This search covers 10 films with (001) faces. The goal is an electron affinity of 3.5 eV, within 0.2 eV. Candidates are calculated one at a time with PBEsol in GPAW. The crystal structures were relaxed beforehand with r2SCAN. We start from known values. The table shows the band gap of each candidate, taken from earlier calculations.

| candidate | crystal structure | film | band gap (eV) |
|---|---|---|---|
| PtSbAs(001) | P2_13 | 6.2 Å | 0.3 |
| NaBiF6(001) | Fm-3m | 4.3 Å | 3.2 |
| BaGeO3(001) | P2_12_12_1 | 6.4 Å | 3.5 |
| CaSO4(001) | Cmcm | 10.5 Å | 5.5 |
| PbO2(001) | rutile | 3.4 Å | 1.3 |
| MgO(001) | – | 8 Å, Mg at the surface | 3.8 |
| HfO2(001) | Pbca | 15.1 Å | 3.3 |
| AgCl(001) | rock salt | 5.5 Å | 1.3 |
| SiGeO4(001) | P2/c | 4.7 Å | 3.9 |
| AlN(001) | rock salt | 6.1 Å | 3.5 |

We know something about films with (001) faces from earlier results. When their band gap rises, their electron affinity mostly falls. So a candidate with a larger band gap likely has a smaller electron affinity.

We start with PtSbAs(001). The result is 4.6 eV. This is too high. So we pick a crystal with a larger band gap: AgCl(001), with 1.3 eV. It gives 4.6 eV. The result is above the target. The next candidate should have a larger band gap. We take NaBiF6(001), whose band gap is 3.2 eV. It gives 6.2 eV. NaBiF6(001) did not behave as the rule of thumb predicts. Its result moved away from the target. The band gap is only a rough guide. We go on. We are above the target. Next is CaSO4(001), with a larger band gap of 5.5 eV. Its result is 1.5 eV. The last two results give a linear estimate. The target should lie at a band gap of about 4.5 eV. Among those left, SiGeO4(001) is closest at 3.9 eV. It yields 3.6 eV. The result is close enough to the target. This crystal is the answer.